### Screening crystals of space group Imm2 that contain oxygen for a target density

The question addressed here is which of 11 crystals of space group Imm2 that contain oxygen has a density of 2.844 g/cm³, within 0.100 g/cm³. The density is calculated with r2SCAN in the unnamed plane-wave code, one candidate at a time.

The table below lists the candidates together with their mean atomic masses, which are already known.

| candidate | mean atomic mass (u) |
|---|---|
| MgZn4O5 | 36.6 |
| Sr2CdWO6 | 56.7 |
| Si2N2O | 20.0 |
| BaHf2PbO6 | 79.8 |
| KScCuO3 | 32.6 |
| LuYIn2O6 | 59.0 |
| ZnCd2O3 | 56.4 |
| Nb2CO | 53.5 |
| Ba3In2S3O3 | 71.4 |
| BaSrHf2O6 | 67.8 |
| BaSrPb2O6 | 73.5 |

Earlier results for crystals of space group Imm2 that contain oxygen show that those with a higher mean atomic mass mostly have a higher density. This guides the choice of candidates.

For Nb2CO, the first candidate, the calculated density is 7.872 g/cm³.

With the value too high, Si2N2O is chosen next for its lower mean atomic mass of 20.0 u. Its result is 2.782 g/cm³.

Having reached the target after two runs, the search ends with this crystal.